The search described here concerns the biaxial strain in the (001) plane at which the minimum direct gap of Zr3HfO8 (P-4m2) attains 3.88 eV, allowing a deviation of 0.02 eV. It relies on calculations with PBEsol, run in Quantum ESPRESSO. The set of permitted settings comprises -1.5, -0.75, 0, +0.75 and +1.5 % and nothing beyond these.

An initial calculation at 0 % yields 4.12 eV. The value exceeds the target, but one run gives no indication of the direction to take. A second run at +0.75 % gives 4.05 eV. The direction of the last step was correct, but its size was insufficient, so a run at +1.5 %, beyond the previous setting, follows. It gives 3.88 eV. The target is thereby reached within the tolerance, and the search closes after three runs.